In this section I look for the pressure that brings the lattice parameter c of TaNbN2 (Pmm2) to 5.0670 Å, within 0.0020 Å, with calculations done in VASP at the PBEsol level. Only the settings 0, 1.5, 3 and 6 GPa were available for the runs.

A first run was made at 0 GPa and gave 5.0745 Å. It is known that pressure usually shortens the lattice parameters. As the current value was too high, this pointed towards 3 GPa, and that run returned 5.0592 Å. The last two runs give a straight line that meets the target at roughly 1.5 GPa, and the run at the closest available setting, 1.5 GPa, gives 5.0668 Å. This is close enough to the target of 5.0670 Å, so the search ended after three runs.